The search seeks, among 11 crystals of space group R-3m, one with a maximum zone-centre phonon frequency without LO shift of 639.9 cm⁻¹ to within 20.0 cm⁻¹, calculating each candidate in turn with PBE in the unnamed code. Each candidate's mean atomic mass, known in advance, is given below.

```
candidate  mean atomic mass (u)
B13C2                     10.97
MgS2                      29.48
BP                        20.89
Ga6As                     70.47
Mg3Zn2O5                  28.37
MgIn2As2                  80.76
MgGa2Sb2                  81.45
MgAl2As2                  45.62
FePd                      81.13
MgGa2As2                  62.72
Y2ScGaN4                  43.56
```

For crystals of space group R-3m, earlier results indicate that the maximum zone-centre phonon frequency without LO shift mostly falls as the mean atomic mass rises: a higher mean atomic mass usually means a lower maximum zone-centre phonon frequency without LO shift. This informs the selection. MgGa2Sb2 is taken first and gives 232.3 cm⁻¹. Since the value is too low, MgGa2As2 follows, with its lower mean atomic mass of 62.72 u. The result is 256.7 cm⁻¹. To raise the result, MgS2, with a lower mean atomic mass of 29.48 u, is calculated next: 495.2 cm⁻¹. Too low, so the search turns to a lower mean atomic mass, choosing BP (20.89 u), which gives 830.5 cm⁻¹. A straight line through the last two results puts the target at a mean atomic mass of about 25.77 u. Of those left, Mg3Zn2O5 comes nearest (28.37 u) and gives 626.9 cm⁻¹. The search ends here, as this crystal fulfils the requirement.